Screening crystals of space group I-4m2 for a target band gap

I want to find which of the 14 crystals of space group I-4m2 reaches a band gap of 0.43 eV, within 0.05 eV. To answer this I calculate one candidate at a time with WC in FLEUR. The geometries come from an earlier relaxation with PBEsol. For each candidate I already have the mean atomic mass:

```
candidate,mean atomic mass (u)
Al2InSbAs2,73
Al2BP3,26
MgScS2I,52
Ta2Mo2CN,97
Ga2InSbAs2,88
Ga2InP3,58
Hg3Te2Se,156
InCoAgAu,120
Al3As2P,44
CaGaCuP2,47
Si5Ge,36
AlGa2Sb2P,73
Ag2PdPbO4,74
B3AsN2,23
```

Earlier results for crystals of space group I-4m2 show that those with a higher mean atomic mass mostly have a smaller band gap. This relation guides the choice among the candidates.

I began with Ag2PdPbO4. Its band gap comes out as 0.00 eV.

That is too low, so the next candidate should have a lower mean atomic mass. I chose CaGaCuP2, whose mean atomic mass is 47 u. It gives 0.00 eV.

The value lies below the target, which points to a lower mean atomic mass. The next candidate is B3AsN2, with 23 u, and it yields 0.67 eV.

A straight line through the last two results puts the target at a mean atomic mass of about 32 u. Of the remaining candidates, Si5Ge comes nearest (36 u), and it gives 0.45 eV.

That matches the target of 0.43 eV, and the search ends after four runs.